Aim: a crystal among 8 crystals that contain antimony with an elastic constant C11 of 69.60 GPa, within 6.00 GPa. Method: PET-MAD-S 1.6 in UPET 0.3.1, one candidate at a time.

Before starting, I collect the known volume per atom of each candidate from earlier calculations in a table.

```
candidate     structure  volume per atom (Å³)
GaBSbN             P3m1                15.193
Al2Ga2SbAs3         R3m                24.323
K2Be2SbAs         P-6m2                25.262
Ga2In2BiSbP2       P3m1                28.035
InPt6Sb          P4/mmm                16.425
BeAuSb           P6_3mc                20.454
CdSnBiSb            R3m                36.746
Mo2SbP            P-6m2                16.827
```

I guide the choice by a trend seen in earlier results for crystals that contain antimony: those with a larger volume per atom mostly have a lower elastic constant C11. My first calculation is for GaBSbN. It gives 215.46 GPa. The last value is too high. I continue with Ga2In2BiSbP2, whose volume per atom of 28.035 Å³ is larger, and get 67.66 GPa. This is the crystal sought. The search is complete.